The aim is to find the strain along [0001] under uniaxial stress at which the band gap of Mo2Te3Se (P3m1) reaches 0.495 eV, within 0.009 eV. This is determined with rev-vdW-DF2 calculations in Quantum ESPRESSO. Runs are available at -1.6, -0.8, 0, +0.8 and +1.6 % and at no intermediate or further settings.

At +0.8 %, the first calculation gives 0.578 eV.
The first value exceeds the target. To find which way to go, -0.8 % is tried next, which gives 0.490 eV.
This meets the target within the tolerance. The search stops here, with two runs made in total.
The interpolated setting that gives exactly 0.495 eV is about -0.709 %.